For LaYTe6 (Amm2), the biaxial strain in the (001) plane was sought at which the in-plane stress equalled -1.55 GPa to within 0.20 GPa. All runs used LDA in CP2K 2026.2. No runs could be made outside the settings -1, -0.5, +0.5 and +1 %.

A first calculation at +0.5 % returned 0.75 GPa.
It was known that more stretching needs more tensile stress. As the current value was too high, the search moved to -1 %, which gave -1.64 GPa.
The tolerance was met, and the search ended here.